## Matching a required band gap within crystals that contain oxygen

Out of 10 crystals that contain oxygen, I want one whose band gap comes to 4.3 eV within 0.2 eV. The calculations use G0W0@HSE06 in VASP, and I do them for one candidate at a time. Structural relaxation was done separately, with PBEsol, before the calculations reported here.

Known values of the mean atomic mass for all candidates:

| candidate | structure | mean atomic mass (u) |
|---|---|---|
| InAgO2 | R-3m | 64 |
| SrMnWO6 | P312 | 47 |
| In2Ag2S3O | Pm | 70 |
| Ca3ZrTi2O9 | P-3m1 | 30 |
| ScCrO3 | R3c | 29 |
| KTlO | C2/m | 86 |
| ZrWMoO8 | Cm | 45 |
| Hf2N2O | I4/mmm | 80 |
| GeO2 | P4_12_12 | 35 |
| Mg2GeO4 | spinel | 26 |

Earlier results for crystals that contain oxygen show that those with a higher mean atomic mass mostly have a smaller band gap. This relation guides the choice among the candidates.

I began with Hf2N2O. Its band gap comes out as 3.4 eV. That is too low, so the next candidate should have a lower mean atomic mass. I chose In2Ag2S3O, whose mean atomic mass is 70 u. It gives 1.8 eV. This is against the rule of thumb: In2Ag2S3O lies further from the target than before. Other factors besides mean atomic mass play a part, so I keep searching. Since the result is below the target, I picked a crystal with a lower mean atomic mass: GeO2, at 35 u. It gives 7.0 eV. Linear estimate from the last two results: a mean atomic mass of about 53 u. Nearest remaining candidate: SrMnWO6, with 47 u. Result: 4.3 eV. That matches the target of 4.3 eV, and the search ends after four runs.